### Finding a crystal with a set density among crystals of space group Cmmm that contain sulfur

One of 9 crystals of space group Cmmm that contain sulfur is wanted whose density is 5.2 g/cm³ within 0.1 g/cm³. The density comes from PBEsol runs in VASP 6.6.1, one crystal per run. For all candidates, the mean atomic mass is known in advance:

```
candidate   mean atomic mass (u)
Mg3PbSe2S2                    63
HfSnS4                        71
Sn4TeSeS2                     93
TaCrS4                        60
W2MoS6O3                      59
CaCd2S3                       60
Zn3SnS4                       55
ZrTi3S8                       41
TaAlS4                        56
```

In earlier results for crystals of space group Cmmm that contain sulfur, mean atomic masses and densities mostly rise together: a higher mean atomic mass, a higher density. The selection follows this trend.

The first candidate is CaCd2S3, with a density of 4.2 g/cm³.

Too low, so next comes a crystal with a higher mean atomic mass: HfSnS4, at 71 u. It gives 5.2 g/cm³.

The crystal fits the target 5.2 g/cm³. The search is finished.